Finding the biaxial strain in the (0001) plane that gives Cs4CdHgTe2 (R-3m) a chosen strain normal to the plane

We want the biaxial strain in the (0001) plane at which Cs4CdHgTe2 (R-3m) has a strain normal to the plane of 0.471 %, with a tolerance of 0.100 %. Each run is a PBE calculation in VASP 6.6.1. Runs can be done at -2, -1, +1 and +2 %, and at no other setting.

We start at +2 %. The result is -0.857 %. At this point the result is too low. It is known that a crystal that is stretched in a plane usually gets thinner across it. Applying this, the next setting is -1 %, and the run gives 0.515 %.

This result is within the tolerance, and the search ends after two runs. If we interpolate between the runs, the setting for exactly 0.471 % is about -0.90 %.